### Finding the biaxial strain in the (001) plane that gives Si5Ge3 (Pmm2) a chosen maximum zone-centre phonon frequency without LO shift

Calculations with PBEsol in GPAW are used to answer one question: at which biaxial strain in the (001) plane does Si5Ge3 (Pmm2) reach a maximum zone-centre phonon frequency without LO shift of 480 cm⁻¹, within 1 cm⁻¹? Runs can only be made at 0, +1, +2 and +3 %.

Our first run is at 0 %. It yields 487 cm⁻¹. The first setting tried was the outermost one available. The value it produced was too high. Only one direction is left open. The next run uses +1 % and returns 480 cm⁻¹. The run at +1 % gives 480 cm⁻¹, which is close enough to 480 cm⁻¹. The search ends after two runs.